Target: a film height of 2.831 Å ± 0.004 Å for ZnCdCl4 (single layer). The setting varied is biaxial strain in its plane, and each run is a PBE calculation in GPAW. The available settings are limited to 0, +0.5, +1 and +2 %.

The search begins at 0 %, which yields 2.848 Å. The first run used a setting at one end of the available range, and its value was too high. Only settings on one side therefore remain, and the next is +1 %, which gives 2.807 Å. A straight line through the last two runs reaches the target at about +0.41 %. The nearest available setting is +0.5 %, which gives 2.828 Å. The result falls within the tolerance, which completes the search.